The goal was to find, among 11 crystals of space group R3m, a crystal with a bulk modulus of 228.5 GPa, give or take 7.0 GPa. Candidates were calculated one by one with PBEsol in the unnamed code. Below are the candidates together with their formation energy, as found in earlier calculations.

| candidate | formation energy (eV/atom) |
|---|---|
| B4AsP3 | -0.326 |
| BaSrTi2O6 | -3.235 |
| VSiC2 | 0.084 |
| WSiC2 | 0.297 |
| Al4AsP3 | -0.538 |
| Ga2In5Sb7 | -0.066 |
| Ga2In5N7 | -0.097 |
| MoSiC2 | 0.281 |
| NbSiC2 | 0.127 |
| Ga2In5As7 | -0.205 |
| MgZnSe2 | -0.926 |

Previous calculations on crystals of space group R3m had shown a tendency for the bulk modulus to be higher when the formation energy was higher. That tendency guided which candidate came next.

The calculation for Ga2In5As7, the first candidate, gave 58.1 GPa.

Too low, and the search moved to a higher formation energy, choosing WSiC2 (0.297 eV/atom), which gave 233.4 GPa.

That was close enough to 228.5 GPa, so this crystal was the one the search had been looking for. It took two runs.